I search for the biaxial strain in the (0001) plane that brings the density of Ga4SbAs2P (R3m) to 4.858 g/cm³ ± 0.010 g/cm³, calculating with GFN1-xTB in tblite. I can run calculations only at the following settings: 0, +1, +2 and +3 %.

At +1 %, the result is 4.794 g/cm³.
So far the result is too low. Because stretching a crystal usually lowers its density, the next run used 0 %. It gives 4.862 g/cm³.
0 % gives 4.862 g/cm³, which is close enough to 4.858 g/cm³. That completes the search in two runs.